Screening crystals that contain lead for a chosen minimum direct gap

Which of 15 crystals that contain lead has a minimum direct gap of 0.79 eV, within 0.07 eV? To answer this, the minimum direct gap was calculated one candidate at a time using LDA in GPAW. Before these calculations, the structures of the crystals had been relaxed with a different method, rev-vdW-DF2. For each candidate, the mean atomic mass is already known, as shown in the table below.

<table>
<tr><th>candidate</th><th>structure</th><th>mean atomic mass (u)</th></tr>
<tr><td>SnPbI2Br2</td><td>Pm</td><td>123.3</td></tr>
<tr><td>SnPbBr4</td><td>C2/m</td><td>107.6</td></tr>
<tr><td>ZnPbSe2</td><td>P-6m2</td><td>107.6</td></tr>
<tr><td>SnPbI4</td><td>C2/m</td><td>138.9</td></tr>
<tr><td>Pb3SO6</td><td>Cmcm</td><td>75.0</td></tr>
<tr><td>PbI2</td><td>Cmce</td><td>153.7</td></tr>
<tr><td>PbZrO3</td><td>P4mm</td><td>69.3</td></tr>
<tr><td>MgPb5Se2S4</td><td>Amm2</td><td>112.2</td></tr>
<tr><td>Pb2TeSe</td><td>C2/m</td><td>155.2</td></tr>
<tr><td>TaPb2BiO6</td><td>Pmm2</td><td>90.0</td></tr>
<tr><td>SnPbCl4</td><td>C2/m</td><td>78.0</td></tr>
<tr><td>GePbO2</td><td>P4mm</td><td>78.0</td></tr>
<tr><td>Sn2PbO3</td><td>P4/nmm</td><td>82.1</td></tr>
<tr><td>BePbF4</td><td>Pnma</td><td>48.7</td></tr>
<tr><td>GePbO2</td><td>Pnma</td><td>78.0</td></tr>
</table>

Previous results for crystals that contain lead reveal a tendency for a higher mean atomic mass to accompany a smaller minimum direct gap, and the candidates were chosen with this in mind. The search begins with PbZrO3, for which the calculation gives 2.52 eV. As this is too high, a crystal with a higher mean atomic mass was needed, so SnPbI2Br2 (mean atomic mass of 123.3 u) came next and gave 1.68 eV. The result is too high, which points to a higher mean atomic mass. The next candidate is therefore PbI2, with a mean atomic mass of 153.7 u, and it gives 2.09 eV. The value for PbI2 moved away from the target instead of toward it, so the mean atomic mass is not the whole story, and further candidates were tried. Because the last result is too high, Pb2TeSe was taken next, as its mean atomic mass of 155.2 u is higher, and the calculation gives 0.74 eV. This value is sufficiently close to the target, so this crystal is the one the search was aiming for.